**Biaxial strain in the (001) plane as a control on the density of CoNi4Si10 (I4/m)**

This search targets a density of 4.96 g/cm³, within 0.01 g/cm³, for CoNi4Si10 (I4/m). The variable is the biaxial strain in the (001) plane, and PBEsol calculations in VASP 6.6.1 supply each value. Runs are available at -2, -1, 0, +1 and +2 % and at no other settings.

We begin at -2 % and obtain 5.05 g/cm³. The search now has a value that is too high. Because stretching a crystal usually lowers its density, it turns to 0 %, and this run produces 4.96 g/cm³. This meets the target of 4.96 g/cm³ within the tolerance, so no further runs are needed.